**Finding a given formation energy among crystals that contain cadmium**

Goal: a formation energy of −0.32 eV/atom, within 0.07 eV/atom, among 10 crystals that contain cadmium. Method MACE-MPA-0, program MACE 0.3.16, one crystal per run.

Candidates with their mean nearest-neighbour distance, as calculated before:

\begin{tabular}{lrr}
\hline
candidate & structure & mean nearest-neighbour distance (Å) \\
\hline
Ba2CdO3 & Pnma & 2.4474 \\
Zn2CdHg3Te6 & Cm & 2.7681 \\
HgCdSe2 & P3m1 & 2.7067 \\
Mg2ZnCdO4 & Pmm2 & 2.1458 \\
ZnCdSi4O10 & Amm2 & 1.7525 \\
Zn3CdS4 & P3m1 & 2.3776 \\
Mn3CdSe4 & P3m1 & 2.5959 \\
ZnCd2Hg3Te6 & P1 & 2.7982 \\
ZnCd4O5 & I4/mmm & 2.2582 \\
MgZn4CdO6 & P2/m & 2.1642 \\
\hline
\end{tabular}

For crystals that contain cadmium, earlier results give a trend: where the mean nearest-neighbour distance is larger, the formation energy is mostly higher. The choice of candidates follows this.

The first candidate, Mg2ZnCdO4, gives −2.00 eV/atom.

To bring the result up, ZnCd2Hg3Te6 is calculated next, with a larger mean nearest-neighbour distance of 2.7982 Å. It gives −0.34 eV/atom.

This is the crystal sought. Search closed.